## Locating the wanted mean nearest-neighbour distance among crystals that contain zinc

The search covers 10 crystals that contain zinc and looks for a mean nearest-neighbour distance of 1.99 Å within 0.03 Å. Each candidate is calculated in turn with PBEsol in VASP.

The mean atomic mass of each candidate is already known:

```
candidate,mean atomic mass (u)
TbYZn4 (P6/mmm),84.9
Mg2Zn4CdSnO8 (P1),41.8
Li4ZnAg2Ge (R3m),47.7
MgZnSe2 (Cm),61.9
ZnCuAgSnSe4 (C2),83.9
Sc3Zn2Ga3CdO12 (Cm),37.1
Zn3W (Cu3Au type),95.0
ZnCd4SeS4 (Cm),72.2
ZnCd4Te3Se2 (Imm2),105.6
ZnS (R3m),48.7
```

In earlier results on crystals that contain zinc, mean atomic masses and mean nearest-neighbour distances mostly rise together, a higher mean atomic mass going with a larger mean nearest-neighbour distance. The search relies on this. ZnS comes first and gives 2.32 Å. Too high. A candidate with a lower mean atomic mass is next, Mg2Zn4CdSnO8 (41.8 u), which gives 2.00 Å. This is the crystal being looked for. The search ends after two runs.